This section looks for the biaxial strain in the (001) plane that brings the volume per atom of Ge2SnPbSe4 (Pm) to 27.83 Å³ within 0.06 Å³. Each run is an rVV10 calculation in VASP 6.6.1. Runs can only be done at the following settings: 0, +0.75, +1.5 and +2.25 %.

Our starting point is 0 %, with a result of 27.37 Å³. The result so far is too low. Since stretching a crystal usually gives it more volume, the next run uses +0.75 %, which gives 27.67 Å³.

A straight line through the last two runs reaches the target at about +1.15 %. The nearest setting available is +1.5 %, which gives 27.97 Å³. Here the search runs out of settings. 27.83 Å³ lies between what +0.75 % and +1.5 % give, but both results are outside the tolerance. The nearer one comes from +1.5 %, with 27.97 Å³. A straight line between the two results suggests about +1.15 % as the setting that would reach the target.